## A screen of crystals that contain boron for a chosen band gap

The task is to find, among 14 crystals that contain boron, a crystal with a band gap of 4.06 eV, within 0.20 eV. Each candidate is calculated in turn with AM05 in VASP. All calculations start from structures relaxed earlier with PBE. For every candidate, the mean atomic mass is already known and listed here.

```json
[
  {"candidate": "In5B2As3P4", "structure": "R3m", "mean atomic mass (u)": 67},
  {"candidate": "AlB5P6", "structure": "Cm", "mean atomic mass (u)": 22},
  {"candidate": "AlBN2", "structure": "P3m1", "mean atomic mass (u)": 16},
  {"candidate": "LaGaB2O6", "structure": "R3", "mean atomic mass (u)": 33},
  {"candidate": "In3BP3N", "structure": "Amm2", "mean atomic mass (u)": 58},
  {"candidate": "AgRh3B4", "structure": "Pmm2", "mean atomic mass (u)": 57},
  {"candidate": "Fe5SiB2", "structure": "I4/mcm", "mean atomic mass (u)": 41},
  {"candidate": "AlB5N6", "structure": "P31m", "mean atomic mass (u)": 14},
  {"candidate": "Ti6Si2B", "structure": "P-62m", "mean atomic mass (u)": 39},
  {"candidate": "Li3AuB4C4", "structure": "P2/m", "mean atomic mass (u)": 26},
  {"candidate": "Li3CuB4C4", "structure": "P2/m", "mean atomic mass (u)": 15},
  {"candidate": "BAs", "structure": "zinc blende", "mean atomic mass (u)": 43},
  {"candidate": "AlGa2B2P5", "structure": "R3m", "mean atomic mass (u)": 34},
  {"candidate": "GaBAs2", "structure": "R3m", "mean atomic mass (u)": 58}
]
```

Earlier results for crystals that contain boron show that those with a higher mean atomic mass mostly have a smaller band gap. We use this to guide the choice.

1. The search begins with LaGaB2O6, which gives 3.49 eV.
2. With the result below the target, the next choice is Li3AuB4C4, which has a lower mean atomic mass of 26 u. Its result is 0.00 eV.
3. This time the rule of thumb fails: Li3AuB4C4 takes us further from the target, which shows that the mean atomic mass alone does not decide the outcome. We continue. We need to go up, so we try a lower mean atomic mass: AlB5N6 at 14 u, which gives 4.96 eV.
4. Drawing a straight line through the two latest results suggests a mean atomic mass of about 16 u. The closest remaining candidate is AlBN2 (16 u), which gives 4.07 eV.

That meets the target of 4.06 eV, and this crystal is the one we were after.